## A screen of crystals of space group P6_3/mmc by elastic constant C12

Which of 16 crystals of space group P6_3/mmc had an elastic constant C12 of 98 GPa, within 5 GPa? The elastic constant C12 was calculated for one candidate at a time with PET-OMAD-S in UPET 0.3.1. For each candidate, the volume per atom was known from previous calculations. These values are collected in the following table.

| candidate | volume per atom (Å³) |
|---|---|
| RbAuTe | 33.03 |
| LiO | 7.98 |
| LiCdSn | 21.76 |
| InAu2 | 18.66 |
| SrAl2P2 | 22.30 |
| CuScO2 | 12.55 |
| SiGe | 21.22 |
| Zn2Bi | 20.89 |
| AlSn2N | 18.16 |
| Ti3SiC2 | 11.74 |
| ScOs2 | 16.25 |
| AlCN2 | 8.87 |
| BaSnS3 | 25.16 |
| BaInAs | 30.63 |
| Li3Sb | 19.23 |
| NaNbO2 | 10.87 |

For crystals of space group P6_3/mmc, earlier results suggested that a larger volume per atom usually meant a lower elastic constant C12, so the search followed that lead.

The search began with SrAl2P2, which gave 38 GPa. Since the value was below the target, CuScO2 was tried next, with a smaller volume per atom of 12.55 Å³. The result was 78 GPa. The result fell short, so a crystal with a smaller volume per atom came next. AlCN2, at 8.87 Å³, gave 106 GPa. Fitting a straight line to the two latest results gave a volume per atom of about 9.92 Å³. The nearest remaining candidate, NaNbO2 with 10.87 Å³, yielded 114 GPa. The result for NaNbO2 moved away from the target, against the rule of thumb, so the volume per atom was not all that counted. The search went on. With the result too high, the next pick was Ti3SiC2, whose volume per atom was larger at 11.74 Å³. It gave 101 GPa. This was the crystal in question, since its value lay within the tolerance of the target.